### Finding the pressure that gives Hf2CoNi2Si4 (Imm2) a chosen lattice parameter c

Here we search for the pressure that brings the lattice parameter c of Hf2CoNi2Si4 (Imm2) to 9.55 Å, to within 0.07 Å. Each trial is a calculation with PBE in VASP. Only 0, 3, 6 and 12 GPa are available as settings for the runs, and any answer must be chosen from among them.

At 0 GPa, the starting point of the search, the result is 11.15 Å. Since the result so far is too high and since pressure usually shortens the lattice parameters, the sensible next step is 6 GPa. Running it gives 9.53 Å. The result lies within the tolerance, which means the search is finished. Reaching 9.55 Å took two runs.